Finding the biaxial strain in the (010) plane that gives Al3Ga2InP6 (Pm) the wanted mean nearest-neighbour distance

The aim is to locate the biaxial strain in the (010) plane for which Al3Ga2InP6 (Pm) has a mean nearest-neighbour distance of 2.3813 Å, accurate to 0.0009 Å, and VASP 6.6.1 calculations at the PBEsol level serve this purpose. Calculations are available only at 0, +0.5, +1 and +1.5 %, so the answer has to be drawn from these settings.

At 0 %, the initial calculation yields 2.3740 Å. The result so far was too low, and since stretching a crystal usually moves its atoms apart, the next run used +1 %, which gave 2.3861 Å.

On a linear estimate the target lies at about +0.60 %, and at +0.5 %, the nearest setting available, one obtains 2.3808 Å. This value is within the tolerance of the target, so no further runs were needed, and the search was complete after three runs.